The maximum zone-centre vibration frequency of Ga2TeSe (single layer) depends on the share of Se replaced by S. We look for the setting that gives 311 cm⁻¹, within 1 cm⁻¹. Each run uses r2SCAN in VASP. Only a fixed set of settings is available: 0, 33.3, 66.7 and 100 %.

The first run, at 33.3 %, gives 300 cm⁻¹. The value is too low. One run does not show which way to go, so we try 0 %. It gives 293 cm⁻¹. A straight line through the last two runs reaches the target at about 86 %. The nearest available setting is 100 %. It gives 311 cm⁻¹. This meets the target of 311 cm⁻¹. The search ends.